The question here is which of 11 crystals of space group Cm has a minimum direct gap of 2.045 eV, to within 0.080 eV. I calculated the minimum direct gap of the candidates one after another with HSE06@PBE, using GPAW. All calculations start from structures that I relaxed previously with PBEsol.

The table below gives the known mean atomic mass of every candidate.

```
candidate	mean atomic mass (u)
Al6SbAs3P2	47.53
Cd2Sn2SeS3	79.67
Al3InAs3P	56.44
Zn4Te3S	84.55
Mg4TeSe3	57.72
Cd2SeS	83.96
MgCd2HgS4	72.24
Mg2ZnCdS4	44.33
Al4GaBN6	22.71
WMo2TeO12	43.46
Cd2TeSe	107.85
```

Within crystals of space group Cm, earlier calculations show that the minimum direct gap mostly moves against the mean atomic mass, such that a higher mean atomic mass means a smaller minimum direct gap. The search followed this trend. My first calculation was for Cd2SeS, giving 1.689 eV. That is too low. Moving to a lower mean atomic mass, I calculated Cd2Sn2SeS3, whose mean atomic mass is 79.67 u, and found 1.047 eV. With Cd2Sn2SeS3, the value went the wrong way, despite the rule of thumb. I conclude that the mean atomic mass is not all that counts, and I continued with the remaining candidates. Since the result is below the target, the next candidate was Mg4TeSe3, with a lower mean atomic mass of 57.72 u. This gave 2.821 eV. A linear estimate from the last two results places the target near a mean atomic mass of 67.32 u. The nearest remaining candidate is MgCd2HgS4, with 72.24 u, which gave 2.070 eV. This matches the target of 2.045 eV within the tolerance, so the search ended here after four runs.